Minimum optical phonon frequency across crystals of space group P-43m: locating a match

Here 9 crystals of space group P-43m are searched for a minimum optical phonon frequency of 59.17 cm⁻¹, within 1.00 cm⁻¹. PET-OMat-S+D3(BJ) runs in UPET 0.3.1 take them one after another.

For each candidate, earlier calculations have already given the bulk modulus:

| candidate | bulk modulus (GPa) |
|---|---|
| In4SbP3 | 55.70 |
| Zn4Te3Se | 50.48 |
| Hg4Te3Se | 39.57 |
| Mg3PbSe4 | 41.92 |
| Zn4TeSe3 | 58.11 |
| Mg4Te3Se | 40.47 |
| Mg3HgSe4 | 49.50 |
| Al4As3P | 76.04 |
| Cd4Te3Se | 42.75 |

The choice rests on earlier results for crystals of space group P-43m. There, the minimum optical phonon frequency is mostly higher where the bulk modulus is higher.

Al4As3P comes first, with a minimum optical phonon frequency of 90.76 cm⁻¹. To bring the value down, the next candidate has a lower bulk modulus: Zn4TeSe3 (58.11 GPa). It returns 59.38 cm⁻¹. Done in two runs: this crystal is the one that was looked for.